The objective is to find, among 11 films with (100) faces, a crystal whose net spin moment per atom is 1.7 μB within 0.1 μB. Each candidate is calculated separately with LDA in CP2K 2026.2. Structural relaxation was carried out in advance with PBE, not with the method used for the values reported here.

Earlier calculations provide the density of states near the Fermi level for each candidate. These values are given in the following table.

```
candidate,crystal structure,film,DOS within 0.2 eV of the Fermi level (states/eV per atom)
VO2(100),rutile,6.9 Å,0.455
Mn2FeSn(100),Ama2,4.3 Å,1.072
Fe2SiGe(100),P2_1,4.6 Å,0.709
FeNi6(100),C2/m,4.1 Å,1.612
Mn2FeGe(100),Ama2,4.2 Å,0.974
CaMnBi2(100),P4/nmm,9.1 Å,0.733
Mn2Al5(100),P4/mbm,13.2 Å,0.550
CaMnSi(100),P4/nmm,9.8 Å,0.829
FeNi(100),C2/m,8.2 Å,1.099
ZrCoH3(100),Cmcm,3.5 Å,0.420
TiVO4(100),Cmmm,6.5 Å,0.241
```

Earlier results for films with (100) faces show that those with a higher density of states near the Fermi level mostly have a larger net spin moment per atom. This guides the choice of the next candidate.

Starting with ZrCoH3(100), the calculation yields a net spin moment per atom of 0.2 μB. To raise the result, the next crystal has a higher density of states near the Fermi level: FeNi(100), at 1.099 states/eV per atom. Its calculation gives 1.7 μB. This is the crystal in question, and no further candidates are examined.